For AlNiF5 (Immm), the strain normal to the plane depends on the biaxial strain in the (001) plane. Using PBEsol in VASP 6.6.1, we search for the biaxial strain in the (001) plane that gives -0.31 %, within 0.03 %. Consider only -1.6, -0.8, +0.8 and +1.6 %, since runs at any other setting are not possible here.

The first run, at -1.6 %, gives 0.34 %. With the value too high, the next setting is chosen on the side indicated by the fact that a crystal that is stretched in a plane usually gets thinner across it. This is +0.8 %, and the result is -0.16 %. From the last two runs, a linear estimate gives +1.52 %. The run at the nearest setting, +1.6 %, yields -0.32 %. This lies within the tolerance, and the search ends.